Task: find which of 12 crystals that contain antimony has a density of 5.3 g/cm³, within 0.1 g/cm³. The density is calculated for one candidate at a time with PBE+D3(BJ) in GPAW.

The known mean atomic mass of each candidate is listed below.

```
candidate             mean atomic mass (u)
Sb2SeSI2 (Pmc2_1)                      101
Bi2Sb2Se3S3 (R3m)                       99
Bi2Sb2Te3S3 (Cm)                       114
In2SbP (P3m1)                           96
AlInBiSb (Pmm2)                        118
GaAlSb2 (P3m1)                          85
Nb2BiSbCl16 (C2)                        54
ScSbTe2Se (P2_1/m)                     100
BiSb3Te2Se4 (Pm)                       115
ScSbTe2S (R3m)                          91
Na5CuSb2 (R-3m)                         53
Al3Ga3Sb3AsP2 (P31m)                    66
```

Guiding rule, from earlier results for crystals that contain antimony: the mean atomic mass and the density mostly rise together, so a higher mean atomic mass points to a higher density. Run 1: Sb2SeSI2, 5.7 g/cm³. Since the result is above target, In2SbP is chosen for its lower mean atomic mass of 96 u. It gives 5.3 g/cm³. In2SbP gives 5.3 g/cm³, which is within tolerance. The search is complete after two runs.